Which of the crystals of space group P-3m1 has the wanted refractive index

This entry looks for a refractive index of 3.250, to within 0.070, among 11 crystals of space group P-3m1, calculating one candidate at a time with PBE+D3(BJ) in VASP 6.6.1.

Previous calculations give these minimum direct gaps for the candidates.

| candidate | minimum direct gap (eV) |
|---|---|
| PtSn2S6 | 1.5 |
| MgH2O2 | 4.5 |
| MgB2F8 | 8.3 |
| Al2S3 | 1.8 |
| MgB2Cl8 | 3.5 |
| ZrSn2S6 | 1.5 |
| HfSnS4 | 1.6 |
| WMoS4 | 1.5 |
| MgB2Br8 | 2.1 |
| WMoSe4 | 1.3 |
| ZrHf2S6 | 1.5 |

Among crystals of space group P-3m1, a larger minimum direct gap has mostly gone with a lower refractive index in earlier results, so the choice is made with that in mind.

MgB2Cl8 is calculated first and gives 1.691.

Below target, so the next pick is WMoSe4, whose minimum direct gap, 1.3 eV, is smaller. Result: 3.704.

The two most recent results, joined by a straight line, point to a minimum direct gap of roughly 1.8 eV. Al2S3, with 1.8 eV, is the nearest remaining candidate, and its calculation gave 2.520.

Too low. Next is PtSn2S6, which has a smaller minimum direct gap (1.5 eV), giving 3.279.

This is the crystal we were looking for, so the search stops here.